There are 9 candidates, all of them crystals of space group R3m that contain nitrogen. We want one with a linear thermal expansion coefficient at 300 K of 8.1 ×10⁻⁶/K, accurate to 0.2 ×10⁻⁶/K. The calculations use PET-OMAD-S, run in UPET.

Earlier calculations give the formation energy of each candidate. The table below lists these values.

```
candidate  formation energy (eV/atom)
AlBSbN                         −0.278
GaInN2                         −0.236
AlN                            −1.481
InBAsN                         −0.135
YScN2                          −1.618
InBSbN                          0.048
InBPN                          −0.224
AlBAsN                         −0.611
ScInN2                         −0.867
```

Among crystals of space group R3m that contain nitrogen, a higher formation energy mostly goes with a larger linear thermal expansion coefficient at 300 K. This is known from earlier results. It helps us choose the next candidate.

1. Step 1: calculate InBPN. The result is 4.3 ×10⁻⁶/K.
2. The result falls short of the target. The next candidate should have a higher formation energy. We take InBSbN, whose formation energy is 0.048 eV/atom, and obtain 8.0 ×10⁻⁶/K.

The tolerance is met. We have found the crystal after two runs.